Out of 11 crystals that contain silicon, which one has a minimum optical phonon frequency of 128.05 cm⁻¹ within 4.00 cm⁻¹? Candidates are calculated one at a time with PBEsol in VASP 6.6.1 to answer this.

Here are the values of bulk modulus for the candidates, all from earlier calculations:

| candidate | structure | bulk modulus (GPa) |
|---|---|---|
| Mg2SiGeN4 | Pc | 168 |
| Cu2SiSeS2 | Imm2 | 87 |
| NiIrSi2 | Pmm2 | 221 |
| TaPdSi | Pnma | 224 |
| TaSi2C3 | I-4m2 | 211 |
| Si4GeSn | I-4m2 | 77 |
| RuSi | P2_13 | 231 |
| LaRh2Si2 | I4/mmm | 144 |
| W3Si4Ge2 | C2/m | 218 |
| Si9Ge | Imm2 | 91 |
| WSi2 | I4/mmm | 233 |

The choice of candidates is guided by earlier results for crystals that contain silicon, in which a higher bulk modulus has mostly gone together with a higher minimum optical phonon frequency. The first candidate is TaSi2C3, and its minimum optical phonon frequency comes out at 145.14 cm⁻¹. That is too high, so the next candidate should have a bulk modulus that is lower: Mg2SiGeN4, with 168 GPa. It gives 168.58 cm⁻¹. The result for Mg2SiGeN4 moved away from the target, against the rule of thumb, so the bulk modulus is evidently not all that matters. The search continues regardless. Being too high, this calls for a candidate with a bulk modulus that is lower. LaRh2Si2, at 144 GPa, gives 125.53 cm⁻¹. This crystal fits the requirement, so no further candidates need to be checked.